This experiment searches 9 crystals that contain nitrogen for a band gap of 2.2 eV, with a tolerance of 0.1 eV. The band gap of each candidate is obtained separately with HSE06@PBE in GPAW 26.7.0. Structural relaxation preceded these calculations and was done with PBEsol.

For each candidate the mean atomic mass is known in advance. The table gives these values.

| candidate | mean atomic mass (u) |
|---|---|
| MgSiN2 (I-42d) | 20.10 |
| In4N3Cl3 (Cm) | 60.77 |
| NaGeNO (Pca2_1) | 31.41 |
| ZrWN2O2 (C2/m) | 55.85 |
| HfSiGe4N8 (C2/m) | 43.51 |
| Y3Al5N8 (Cm) | 32.11 |
| SrTaNO2 (Pmc2_1) | 62.91 |
| YAl2GaN4 (Cm) | 33.58 |
| YInN2 (C2/m) | 57.94 |

Earlier work on crystals that contain nitrogen shows that a higher mean atomic mass is mostly found together with a smaller band gap, and this is used to direct the search.

The first candidate is Y3Al5N8, and its band gap comes out at 3.0 eV. Too high. Moving to a higher mean atomic mass, the search takes HfSiGe4N8, whose mean atomic mass is 43.51 u, and obtains 2.2 eV. The crystal sought has thus been found, and the search is complete.